This section describes a search among 9 films with (111) faces for one whose maximum atomic spin moment equals 2.958 μB, within 0.100 μB. Each candidate is calculated individually with PBE in FLEUR. Prior to these calculations, all structures were relaxed with PBEsol.

Values of the density of states near the Fermi level from earlier calculations are available for each candidate and are shown in the table below.

| candidate | crystal structure | film | DOS within 0.2 eV of the Fermi level (states/eV per atom) |
|---|---|---|---|
| Fe2Ni3Pd3(111) | – | 8 Å, Pd at the surface | 0.75 |
| Fe3Ni2Mo3(111) | – | 8 Å, Mo at the surface | 1.11 |
| CuRu3(111) | Cu3Au type | 8.6 Å | 1.66 |
| Ni3Au2(111) | – | 10 Å, Au at the surface | 1.19 |
| Co(111) | fcc | 4.0 Å | 0.75 |
| FePd3(111) | Cu3Au type | 8.8 Å | 0.82 |
| Fe2Co3Ni3(111) | – | 8 Å, Co at the surface | 0.96 |
| Ni3Pt(111) | Cu3Au type | 6.2 Å | 1.77 |
| Ni6CuPt(111) | – | 8 Å, Pt at the surface | 1.51 |

The selection of candidates is guided by earlier results for films with (111) faces, in which a higher density of states near the Fermi level mostly goes with a smaller maximum atomic spin moment.

The search begins with CuRu3(111). Its maximum atomic spin moment is calculated to be 0.331 μB.

As the result is too low, a candidate with a lower density of states near the Fermi level is taken next. For Fe2Ni3Pd3(111) (0.75 states/eV per atom), the calculation gives 2.985 μB.

This crystal meets the criterion, and no further candidates need to be examined.